**Finding the biaxial strain in the (0001) plane that gives HoB2 (P6/mmm) a set volume per atom**

The task is to set the biaxial strain in the (0001) plane so that the volume per atom of HoB2 (P6/mmm) is 11.872 Å³, give or take 0.040 Å³. We use MACE-MPA-0 calculations in MACE. The runs are limited to -2, -1, 0, +1 and +2 %.

The first run is at −2 %. It gives 11.324 Å³. It is known that stretching a crystal usually gives it more volume. The current value is too low, so the next setting was −1 %. This run gave 11.506 Å³. The last two runs give a linear estimate of about +1.0 %. The nearest available setting is +1 %. It gives 11.875 Å³. That is close enough to the target of 11.872 Å³. The search stops here.